The task is to find, among 12 crystals of space group R3 that contain oxygen, one with a bulk modulus of 142 GPa (within 3 GPa). Candidates are calculated one by one using MACE-MPA-0 in MACE.

Here is the volume per atom of each candidate, from earlier calculations.

| candidate | volume per atom (Å³) |
|---|---|
| MgTiZnSnO6 | 11.343 |
| GaFeBi2O6 | 12.853 |
| YGa2BiO6 | 12.206 |
| Hf2ZnHgO6 | 12.995 |
| ZnSnBi2O6 | 14.020 |
| AlCuSn2O6 | 11.309 |
| Lu2MgHfO6 | 12.631 |
| TiCoNiSnO6 | 11.098 |
| Al3Ga4InO12 | 9.872 |
| ScGaIn6O12 | 12.653 |
| VIn3O6 | 12.465 |
| BaAl2SnO6 | 11.798 |

For crystals of space group R3 that contain oxygen, the volume per atom and the bulk modulus have mostly moved in opposite directions in earlier results. So we pick candidates with that in mind.

The first candidate is AlCuSn2O6. Its bulk modulus comes out at 166 GPa. The result is too high. We move to YGa2BiO6, whose volume per atom is larger at 12.206 Å³, and get 123 GPa. The linear estimate is a volume per atom of about 11.810 Å³. BaAl2SnO6, whose volume per atom is 11.798 Å³, comes nearest and gives 141 GPa. This is the crystal we were looking for, so the search stops here.